To find the share of Ti replaced by Sn that gives MgTi2O5 (Cmcm) a lattice parameter a of 3.7636 Å (within 0.0200 Å), we ran a series of rigid-ion Morse calculations in LAMMPS. Only the settings 0, 25, 50, 75 and 100 % can be used here, so any value in between has to be judged from these runs.

At 75 %, the result is 3.8704 Å.

The value is above the target. With only one point we cannot tell the direction, so we try 25 %, which gives 3.7263 Å.

The target lies between the results at 25 % and 75 %, so the next run is at 50 %, between the two. It gives 3.8140 Å.

The target of 3.7636 Å is bracketed by 25 % and 50 %, two neighbouring settings, and no available setting hits it within the tolerance. We report 25 % as the closest, at 3.7263 Å. Drawing a straight line between the two results gives a crossing at about 36 %.